**Search over biaxial strain in the (0001) plane for a target density of NiS (NiAs type)**

It is to be determined at which biaxial strain in the (0001) plane the density of NiS (NiAs type) is 5.59 g/cm³, with a tolerance of 0.01 g/cm³. PET-OMat-S calculations in UPET 0.3.1 are used for this. Runs are possible at -2.4, -1.2, 0, +1.2 and +2.4 % and at no other settings.

A first run was made at 0 %, giving 5.65 g/cm³.

With the value so far being too high, the search is moved towards +1.2 %, because stretching a crystal usually lowers its density. This run gives 5.59 g/cm³.

The tolerance is met, so the search is ended here.